The question is which of 10 crystals that contain silver has a band gap of 1.7 eV. A tolerance of 0.1 eV is allowed. Each candidate is calculated one at a time with HSE06@PBE in GPAW. Before these calculations, the structures had been relaxed with PBE+D3(BJ).

The table below lists the known mean atomic mass of each candidate.

| candidate | mean atomic mass (u) |
|---|---|
| AgBiTeSe (R3m) | 130.86 |
| LuAgNF (R3m) | 78.96 |
| AgSbO2 (P4mm) | 65.41 |
| LuAgPF (R3m) | 83.20 |
| InAgCl4 (C2/m) | 60.75 |
| AgSbH4O4 (P2/m) | 29.77 |
| AgBiAsCl (R3m) | 106.81 |
| AlInAg2Cl8 (P-1) | 53.43 |
| InAgI4 (P2/m) | 121.71 |
| AgSO3 (P2_1/m) | 37.59 |

The choice rests on earlier results for crystals that contain silver. There, a higher mean atomic mass mostly comes with a smaller band gap. The first candidate is AgSO3. Its band gap comes out as 2.7 eV. The value is too high. We choose LuAgNF, whose mean atomic mass is higher, at 78.96 u. It returns 1.7 eV. The search ends with LuAgNF. Its value, 1.7 eV, meets the target. It took two runs.